# Finding the thickness of a film with (010) faces that gives WMo (Pmm2) a chosen mean nearest-neighbour distance

We want to find the thickness of a film with (010) faces at which WMo (Pmm2) has a mean nearest-neighbour distance of 2.687 Å, give or take 0.002 Å. To find it, we run PBEsol calculations in the unnamed code. The available settings are limited to 6.7, 11.1, 15.6 and 20 Å.

At 6.7 Å, the first calculation yields 2.658 Å. The value from the first run, made at one end of the range of settings, is too low. The remaining candidates all lie on one side of it. Taking 11.1 Å next, we get 2.659 Å.

Still short of the target, though closer. Going further, to 15.6 Å, we obtain 2.677 Å. We are heading in the right direction, just not far enough yet. At 20 Å the result is 2.688 Å. The result falls within the tolerance, so the search is finished after four runs.